For GeO2 (rutile), we look for the biaxial strain in the (001) plane at which the volume per atom comes to 9.27 Å³, within 0.02 Å³. Each run is a calculation with rigid-ion Morse in LAMMPS 22 Jul 2025. Calculations are available only at the following settings: -3, -2, -1 and 0 %.

We start at -3 % and obtain 9.04 Å³. The value so far is too low. Since stretching a crystal usually gives it more volume, the next setting should lie on the side this indicates, so we try -1 %. It gives 9.28 Å³. That is close enough to 9.27 Å³, and the search stops after two runs.